# Finding the strain along [100] under uniaxial stress at which ZrHf2TiN4 (C2/m) reaches a set density

Task: set the strain along [100] under uniaxial stress so that the density of ZrHf2TiN4 (C2/m) is 10.384 g/cm³, within 0.009 g/cm³. Method: PBEsol. Program: SIESTA. Calculations can be done at -2, -1, 0, +1 and +2 % and at no other setting.

Run 1 is at +2 %. It gives 10.242 g/cm³. The value so far is too low. Since stretching a crystal usually lowers its density, the next setting is 0 %. It gives 10.334 g/cm³. From the last two runs, a straight line puts the target at about −1.1 %. At −1 %, the closest setting, the run gives 10.379 g/cm³. The target 10.384 g/cm³ is met within the tolerance. The search ends here.